# Picking one of the crystals of space group F-43m by its elastic constant C44

The task is to find which of 11 crystals of space group F-43m has an elastic constant C44 of 9.5 GPa, within 2.0 GPa. The elastic constant C44 is calculated one candidate at a time with PET-OMAD-S in UPET 0.3.1.

The table below lists the mean nearest-neighbour distance for each candidate, as known from earlier calculations.

| candidate | mean nearest-neighbour distance (Å) |
|---|---|
| LiAgPtSn | 2.769 |
| Li2AuGe | 2.659 |
| Li2GaPd | 2.603 |
| MgZrGaRu | 2.781 |
| TiTaAlW | 2.749 |
| Li2CdAg | 2.802 |
| Li2GaRh | 2.559 |
| LiCd2Ge | 2.916 |
| LiMgAgSn | 2.874 |
| Li2AgGe | 2.676 |
| Li2CuGe | 2.545 |

For crystals of space group F-43m, earlier results suggest a trend: the mean nearest-neighbour distance and the elastic constant C44 tend to move in opposite directions, so those with a larger mean nearest-neighbour distance mostly have a lower elastic constant C44. This guides which one to pick.

For the first run I took TiTaAlW, and the result is 88.1 GPa.

Too high, so the next choice is a crystal whose mean nearest-neighbour distance is larger. That is LiCd2Ge, at 2.916 Å, and it comes out at 8.4 GPa.

That is close enough to 9.5 GPa, so the search stops with this crystal.